**Tuning the density of Ta3Ru5W2 (P2/m) by pressure**

Calculations with PET-OMat-S, done in UPET 0.3.1, are used to find the pressure at which the density of Ta3Ru5W2 (P2/m) comes to 15.46 g/cm³, within a tolerance of 0.04 g/cm³. For reference, the available settings are 0, 4, 8, 12 and 16 GPa, and no others.

The search starts at 0 GPa, with a result of 15.03 g/cm³.
It is known that pressure raises the density. With the current value too low, the next setting to try is 8 GPa, which yields 15.47 g/cm³.
With this, the target of 15.46 g/cm³ is reached within the tolerance, and no further runs are needed.
For reference, interpolating the results gives about 7.82 GPa as the setting for exactly 15.46 g/cm³.